At which biaxial strain in the (0001) plane does the strain normal to the plane of TaNb3Co8 (R3m) reach -1.8 %, within 0.2 %? I answer this with PBEsol calculations in the unnamed plane-wave code. In this workflow I am limited to the settings -3, -1.5, +1.5 and +3 %.

My first run is at -3 % and gives 2.3 %.
So far the result has been too high. A crystal that is stretched in a plane usually gets thinner across it, which is why I chose +1.5 % for the next run. The result was -1.0 %.
From the last two runs, a linear estimate gives roughly +2.6 %. I use +3 %, as close as the settings allow, and get -1.9 %.
The value is within the tolerance, which completes the search in three runs.